## Dependence of the volume per atom of In3Au2Pd (Cmmm) on biaxial strain in the (100) plane

For In3Au2Pd (Cmmm), the biaxial strain in the (100) plane is varied until the volume per atom is within 0.030 Å³ of 21.548 Å³. All runs use r2SCAN in VASP 6.6.1. Runs exist for -3, -2, -1 and 0 % only. Other settings are not covered.

Run 1: 0 %, result 21.772 Å³. Value so far: too high. Physically, stretching a crystal usually gives it more volume. The search therefore moves to -2 %, with the result 21.319 Å³. From the last two points, a straight line predicts the target at about -1.0 %. Running at -1 %, the nearest available value, gives 21.547 Å³. This value meets the target within the tolerance, and the search is finished after three runs.